VSi5C6 (P-4m2): finding the pressure that gives the wanted volume per atom

The question is at which pressure the volume per atom of VSi5C6 (P-4m2) reaches 10.47 Å³, within 0.02 Å³. I answered it with calculations using PBEsol in VASP 6.6.1. Keep in mind that calculations could only be done for 0, 2.5, 5, 7.5 and 10 GPa.

A first run at 2.5 GPa yields 10.40 Å³. Here the physics helps: pressure lowers the volume per atom. With the current value too low, the search moves to 0 GPa, giving 10.52 Å³. No setting hits the target. The target of 10.47 Å³ lies between the results for 0 GPa and 2.5 GPa, two neighbouring settings, but neither is within tolerance. The closest is 0 GPa at 10.52 Å³, and a straight line between the two results reaches the target at about 1.0 GPa.